Calculations with PBEsol in VASP were used to determine at which pressure the lattice parameter c of Co2Ir (CdI2 type) comes to 6.088 Å, within 0.008 Å. Runs are available at 0, 5, 10 and 20 GPa and at no other settings, which means the setting in question can only be one of these.

At 10 GPa, the first value obtained is 6.051 Å. It is known that pressure usually shortens the lattice parameters. With the current value too low, this pointed the search toward 5 GPa, and the run there gave 6.090 Å. That is close enough to 6.088 Å to fall within the tolerance, and no further runs were needed.